# Searching crystals of space group P-42m for a given effective electron mass

Which of 11 crystals of space group P-42m has an effective electron mass of 0.431 mₑ, within 0.030 mₑ? The effective electron mass was calculated for one candidate at a time with PBE in GPAW. The table below gives, for each candidate, the minimum direct gap obtained in earlier calculations.

```
candidate     minimum direct gap (eV)
YAl2InN4                         1.79
MgZn2CdO4                        0.82
Zr3HfS8                          0.95
Zn2CdHgTe4                       0.35
NaLi2TiCuSe4                     1.86
Zn2CdHgS4                        0.91
MgZn6CdS8                        1.95
NaLi2ZrCuSe4                     2.34
Al4SbAsP2                        0.62
Zn6BeCdS8                        2.08
CaZn6CdS8                        1.86
```

Among crystals of space group P-42m, a larger minimum direct gap has in earlier results mostly gone together with a larger effective electron mass, and the search makes use of this.

The value obtained for MgZn2CdO4, the starting candidate, is 0.171 mₑ. The next candidate is Zr3HfS8, selected for its larger minimum direct gap of 0.95 eV, since the previous value was too low. Its result is 0.444 mₑ. This crystal meets the target within the tolerance and is the one sought.